The question here is at which biaxial strain in the (100) plane the volume per atom of AlCuSe2 (I-42d) reaches 21.50 Å³, within 0.04 Å³. We answer it with r2SCAN calculations in the unnamed plane-wave code. Runs can only be done at the following settings: -2, -1, 0, +1 and +2 %.

Our first run is at 0 %, with a result of 21.61 Å³.

So far the result is too high. The physics helps here: stretching a crystal usually gives it more volume. Following that, we go to −1 %, which gives 21.43 Å³. Neither −1 % nor 0 % gets within the tolerance, even though the target of 21.50 Å³ lies between their results and no other setting sits between them. −1 % comes closest with 21.43 Å³. Drawing a straight line between the two results gives about −0.6 % for the target.